The aim is to find, among 8 crystals with the fluorite structure, a crystal whose Young's modulus is 61.6 GPa within 9.0 GPa. Each candidate is calculated in turn with SevenNet-0 in SevenNet 0.13.0.

The mean nearest-neighbour distance of each candidate is known from earlier calculations. The values are listed below.

| candidate | mean nearest-neighbour distance (Å) |
|---|---|
| NiSi2 | 2.354 |
| CoSi2 | 2.322 |
| AuBi2 | 3.062 |
| CdF2 | 2.374 |
| ZrO2 | 2.230 |
| CoGe2 | 2.457 |
| TiO2 | 2.088 |
| HfO2 | 2.197 |

Earlier results for crystals with the fluorite structure show that those with a larger mean nearest-neighbour distance mostly have a lower Young's modulus. This guides the choice among the candidates.

The first calculation, for ZrO2, gives 245.6 GPa. This result is too high, so the next candidate should have a larger mean nearest-neighbour distance. It is CoGe2, with a mean nearest-neighbour distance of 2.457 Å, and gives 40.2 GPa. The last two results, joined by a straight line, point to a mean nearest-neighbour distance of about 2.433 Å. CdF2 is nearest among those left (2.374 Å) and gives 54.4 GPa. This crystal is the one that was sought. Its value matches the target of 61.6 GPa within the tolerance.